To find the pressure at which Ni3PtSi4 (R3) attains a mean nearest-neighbour distance of 2.3263 Å, within 0.0020 Å, we performed a series of PET-OMAD-S calculations with UPET. Since runs are possible only at 0, 3, 6 and 12 GPa, the answer is restricted to these values.

An initial calculation at 0 GPa yields 2.3673 Å.

It is known that pressure usually brings the atoms closer together. As the current result was too high, this pointed to 3 GPa as the next setting, and the run there gave 2.3555 Å.

The straight line defined by the last two results crosses the target at approximately 10.4 GPa, so the next run was made at 12 GPa, the nearest available setting. It yields 2.3252 Å.

This is close enough to the target of 2.3263 Å to fall within the tolerance, which ended the search.